Finding the pressure that gives AlB3P2N2 (P3m1) a set volume per atom

For AlB3P2N2 (P3m1), the pressure that gives a volume per atom of 9.66 Å³, within 0.01 Å³, is sought with PBE+D3(BJ) calculations in VASP. Available settings for runs: 0, 0.5, 1 and 1.5 GPa, and none in between.

Starting at 1 GPa gives 9.62 Å³. So far the result is too low, and pressure lowers the volume per atom. The search therefore moves to 0 GPa: 9.71 Å³.

A linear estimate from the last two runs puts the target near 0.56 GPa. The closest setting, 0.5 GPa, yields 9.66 Å³. The result lies within tolerance, and the search is complete after three runs.